# Search over biaxial strain in the (0001) plane for a chosen minimum direct gap of ScN (P6_3/mmc)

At which biaxial strain in the (0001) plane does the minimum direct gap of ScN (P6_3/mmc) come to 1.123 eV, within 0.006 eV? This was answered with PBE calculations in FLEUR. The geometries came from an earlier relaxation with LDA. Runs were possible only at -1.5, -0.75, 0, +0.75 and +1.5 %.

At 0 %, the first run gave 1.093 eV. Too low, but one point did not fix the direction. A second run at −0.75 % gave 1.065 eV.

A straight line through the two latest runs gave about +0.80 % for the target, so the next run was at +0.75 %, the closest available. It gave 1.120 eV. That met the target of 1.123 eV within the tolerance, which closed the search.

Below is the full sequence of runs, given in the order they were performed.

```
strain (%)  minimum direct gap (eV)
0                             1.093
−0.75                         1.065
0.75                          1.120
```